Among 11 crystals that contain indium, we look for a mean nearest-neighbour distance of 2.0556 Å within 0.0300 Å, running r2SCAN calculations in the unnamed code for one candidate at a time.

The table below lists the mean atomic mass of each candidate, which is already known.

| candidate | structure | mean atomic mass (u) |
|---|---|---|
| LaInGe | P6_3/mmc | 108.8 |
| In2Ge2O7 | C2/m | 44.3 |
| YInPt2Sb | P4/nmm | 143.1 |
| LuGaIn2O6 | P-6m2 | 57.0 |
| GaIn2Sb3 | I-4m2 | 110.8 |
| LaInO | P4/nmm | 89.9 |
| Ti2In | P6_3/mmc | 70.2 |
| In2Au2SeS3 | C2 | 99.8 |
| Al2In3Sb4As | Imm2 | 96.0 |
| Ti3In | P4/mmm | 64.6 |
| LaInRh | P-62m | 118.9 |

The search relies on earlier results for crystals that contain indium, in which a higher mean atomic mass mostly comes with a larger mean nearest-neighbour distance.

We start with GaIn2Sb3, which gives 2.7587 Å. To bring the value down, we take LuGaIn2O6, a crystal with a lower mean atomic mass of 57.0 u. The result is 2.0646 Å. This crystal is the one the search looks for, so it ends here.